## Selecting a crystal with a target formation energy from crystals that contain aluminium

This section seeks, among 11 crystals that contain aluminium, a crystal whose formation energy equals −1.471 eV/atom to within 0.100 eV/atom, with each candidate calculated in turn using MACE-MPA-0 as implemented in MACE.

The mean nearest-neighbour distance of each candidate, known from earlier calculations, is listed in the following table.

| candidate | structure | mean nearest-neighbour distance (Å) |
|---|---|---|
| Al2GaAg3O6 | C2/m | 1.999 |
| LaAlAsP | P3m1 | 2.553 |
| ScAl2GaO6 | P2_1/c | 1.854 |
| ScAlN2 | P4/mmm | 2.166 |
| BaCaAl4Ga4 | Cmmm | 2.777 |
| Al2InSb2As | Cm | 2.588 |
| Al5Cu | Amm2 | 2.711 |
| AlGa7N8 | P3m1 | 1.951 |
| AlNi | P2_13 | 2.413 |
| LaAlO3 | R3m | 1.979 |
| AlCdCoRu | P4mm | 2.579 |

Among crystals that contain aluminium, a larger mean nearest-neighbour distance has mostly gone together with a higher formation energy in earlier results, which provides a guide for the search.

1. The first candidate is LaAlO3, and its formation energy is calculated to be −3.182 eV/atom.
2. The result lies below the target, so the next candidate should have a larger mean nearest-neighbour distance. This is LaAlAsP, whose mean nearest-neighbour distance is 2.553 Å, and it yields −0.561 eV/atom.
3. Drawing a straight line through the two most recent results places the target near a mean nearest-neighbour distance of 2.354 Å, so AlNi, the closest of those left at 2.413 Å, is calculated next and yields −0.633 eV/atom.
4. With the value too high, the next choice is ScAlN2, which has a smaller mean nearest-neighbour distance of 2.166 Å and gives −1.429 eV/atom.

This is accordingly the crystal that the search set out to find.